Our question: among 16 crystals of space group P4mm, which one has a density of 5.945 g/cm³, to within 0.100 g/cm³? Each candidate is calculated separately with PBE in VASP.

The table below gives the mean atomic mass of each candidate, which we know beforehand.

```
candidate  mean atomic mass (u)
MgSi3N                    24.51
ScGa3N2                   47.02
Ga3InP2                   64.32
La2O3                     65.16
AlGa2Sb3                  88.62
GaAs3                     73.62
MgO                       20.15
Li3YPdIr3                 99.10
Al3Rh2                    57.35
LiTbBr3                   81.12
K2Ru2B                    58.23
WCl3F2                    54.70
PbB3Sb                    72.28
ZrAl3B3N                  27.33
InSb2As3                  97.18
Cd2BiO2                   93.16
```

Among crystals of space group P4mm, earlier results show that the density is mostly higher when the mean atomic mass is higher. This guides our choice of candidate.

We start with K2Ru2B. The calculation gives 4.756 g/cm³.

The result is below the target. Following the rule of thumb, we move to a higher mean atomic mass and choose GaAs3 (73.62 u), which gives 5.952 g/cm³.

This is within the tolerance of the target, so this crystal is the one we were looking for.